The share of Al replaced by Ta is adjusted until the density of states near the Fermi level of AlB2 (P6/mmm) lies within 0.01 states/eV per atom of 0.15 states/eV per atom. Each run uses PBEsol as implemented in VASP 6.6.1. Runs could be carried out at 0, 33.3, 66.7 and 100 % and at no other setting.

The search begins at 66.7 %, which gives 0.26 states/eV per atom.

This value is too high. A single run does not show which way to go, so a second run is made at 100 %. It gives 0.32 states/eV per atom.

A straight line through the last two runs reaches the target at about 6 %. The nearest available setting is 0 %, which gives 0.12 states/eV per atom.

The target lies between the results at 0 % and 66.7 %. The next run is therefore at 33.3 %, between the two. It gives 0.15 states/eV per atom.

The result meets the target of 0.15 states/eV per atom within the tolerance. No further run is needed, and the search ends after four runs.